### Finding the biaxial strain in the (0001) plane that gives SnSe2 (CdI2 type) the wanted volume per atom

The question here is at which biaxial strain in the (0001) plane the volume per atom of SnSe2 (CdI2 type) reaches 24.48 Å³, within 0.03 Å³. I answer it with calculations using LDA+SOC in VASP 6.6.1. Runs are possible only at the following settings: -2, -1, 0, +1 and +2 %.

First run: at 0 %, the value is 24.65 Å³.

So far the result is too high. It is known that stretching a crystal usually gives it more volume. That points to -1 % as the next setting, and it gives 24.47 Å³.

The result is within the tolerance, so no further runs are needed. The search took two runs in total.

To reach exactly 24.48 Å³, the interpolation between runs suggests about -0.94 %.